### Selecting from crystals of space group P4/mmm by density of states near the Fermi level

This section identifies which of 12 crystals of space group P4/mmm has a density of states near the Fermi level of 0.791 states/eV per atom, within 0.030 states/eV per atom. We calculated candidates one by one with optB88-vdW in VASP. All structures were first relaxed with PBE.

The table lists the mean atomic mass of each candidate, which was already known.

```
candidate,mean atomic mass (u)
Sr2TiRuO6,42
Nb2SiC,56
LaYFe2O6,44
KTi2FeO6,29
AuPt,196
LiLaRu2O6,44
TiSnSO2,46
Fe2Co2N,49
Sr2NbSnO6,48
FeNi,57
FeNi6Pt,75
IrRu,147
```

Among crystals of space group P4/mmm, a higher mean atomic mass mostly goes with a higher density of states near the Fermi level, according to earlier results. This trend guided the search.

For TiSnSO2, the first candidate, the density of states near the Fermi level is 0.078 states/eV per atom. The result falls short of the target. AuPt, with its higher mean atomic mass of 196 u, gives 0.796 states/eV per atom. The result is within the tolerance, so the search ends with this crystal after two runs.